The question here is at which pressure the volume per atom of Ti2AlBiO6 (P4/mmm) reaches 11.90 Å³, within 0.03 Å³. Calculations with r2SCAN in VASP 6.6.1 answer it. Since the calculations can only be done at 0, 2.5, 5, 7.5 and 10 GPa, the question really comes down to which of these settings gets closest.

I started at 7.5 GPa, which gives 11.48 Å³.
The current result is too low, and pressure lowers the volume per atom. Putting those two together, the next setting to try was 2.5 GPa. It gave 11.76 Å³.
A straight line through the last two runs reaches the target at about 0.0 GPa. The nearest setting available is 0 GPa, which gives 11.91 Å³.
This is close enough to the target of 11.90 Å³, and the search ends after three runs.